For Ga2CdO4 (spinel), the biaxial strain in the (001) plane is to be found at which the strain normal to the plane comes to −1.39 % ± 0.10 %. Each setting is calculated with PBEsol in the unnamed plane-wave code. We can perform runs at -1, -0.5, +0.5 and +1 %, but at no other settings.

At −0.5 %, the starting point, the calculation gives 0.71 %. So far the result is too high. It is known that a crystal that is stretched in a plane usually gets thinner across it. The search therefore continues with +1 %, and the calculation returns −1.42 %. With this the target of −1.39 % is met within the tolerance, and the search is complete.